The task is to find, among 12 crystals of space group R-3 that contain selenium, a crystal with a density of 6.426 g/cm³, within 0.200 g/cm³. Each candidate is calculated in turn with MACE-MPA-0 in MACE 0.3.16.

Here are the candidates together with their known mean atomic mass.

```
candidate   mean atomic mass (u)
ZnGeSe3                    74.98
AlGaSe3                    66.72
NaMo6Se8                   82.03
Ir3RuSe8                  109.12
Ir3Se8                    109.86
FeMo6Se8                   84.22
PdPt3Se8                  110.29
Mg6TeSeO12                 27.22
La2CoNiSe6                 86.93
Fe5CuSe6                   68.05
Mg3SeO6                    24.79
Mn5CuSe6                   67.67
```

Earlier results for crystals of space group R-3 that contain selenium show that those with a higher mean atomic mass mostly have a higher density. We use this to guide the choice. The search begins with FeMo6Se8, which gives 6.839 g/cm³. With the result above the target, the next choice is ZnGeSe3, which has a lower mean atomic mass of 74.98 u. Its result is 4.955 g/cm³. Linear estimate from the last two results: a mean atomic mass of about 82.19 u. The nearest remaining candidate is NaMo6Se8, with 82.03 u, and it gives 6.340 g/cm³. This is close enough, so the search ends with this crystal after three runs.